# Which of the crystals that contain titanium meets a target formation energy

The aim is to find, among 12 crystals that contain titanium, one with a formation energy of −3.0772 eV/atom, within 0.0800 eV/atom. Candidates are calculated one by one with LDA in Quantum ESPRESSO.

The table lists the mean nearest-neighbour distance for each candidate, taken from earlier calculations.

```
candidate   structure  mean nearest-neighbour distance (Å)
KBaTi2O6       P4/mmm                                 2.11
TiRuO3            R3c                                 1.95
TiAl2        I4_1/amd                                 2.69
Ti2Nb2VN5         R3m                                 2.09
ZrTi3N4         Pm-3m                                 2.14
Ti2N           rutile                                 2.04
ZrHfTiGeO8        I-4                                 1.91
TiNbCN         P4/mmm                                 2.15
Sr3ZrTi2O9      P-3m1                                 2.10
ZrTiGe2O6        P4mm                                 1.94
TiSi2O6          C222                                 1.62
TiVO4              Cm                                 1.81
```

In earlier results for crystals that contain titanium, those with a larger mean nearest-neighbour distance mostly have a higher formation energy. The choice of candidate follows this trend.

For Sr3ZrTi2O9, the first candidate, the formation energy comes out as −3.5904 eV/atom. This is too low, so the next candidate has a larger mean nearest-neighbour distance: ZrTi3N4, at 2.14 Å. It gives −2.1183 eV/atom. Since the result lies above the target, KBaTi2O6 comes next, with a smaller mean nearest-neighbour distance of 2.11 Å. Its value is −3.0719 eV/atom. This crystal fits the target, and no further candidates are needed.